Finding the pressure that gives CrRuCN (P6_3mc) a specified lattice parameter c

For CrRuCN (P6_3mc), the pressure is sought at which the lattice parameter c equals 10.69 Å within a tolerance of 0.01 Å. The calculations are done with PBEsol in GPAW. Only the settings 0, 2.5, 5 and 7.5 GPa are available for the runs.

A first run is made at 0 GPa. It gives 10.72 Å. The current value is too high. It is known that pressure usually shortens the lattice parameters, so the search continues with 5 GPa, which yields 10.67 Å.

The straight line through the two most recent results meets the target at roughly 3.0 GPa. At 2.5 GPa, the nearest setting available, the result is 10.70 Å. The result at 2.5 GPa, 10.70 Å, lies within the tolerance. The search therefore ends after three runs.